## Biaxial strain in the (100) plane and the volume per atom of VSi2 (Fddd)

At which biaxial strain in the (100) plane does the volume per atom of VSi2 (Fddd) reach 12.063 Å³, within 0.020 Å³? This is answered by calculations with AM05 in VASP 6.6.1. Runs can be carried out at -1.5, -1, -0.5 and 0 %, and at no other setting.

At 0 %, the starting point, the result is 12.374 Å³. Result so far: too high. Physical basis for the next step: stretching a crystal usually gives it more volume. Next setting: −0.5 %, giving 12.273 Å³.

From a linear estimate based on the last two runs, the target should be reached at roughly −1.54 %. The nearest available setting is −1.5 %, so the next run is made there. It gives 12.072 Å³. This agrees with the target of 12.063 Å³ to within the tolerance, which ends the search after three runs.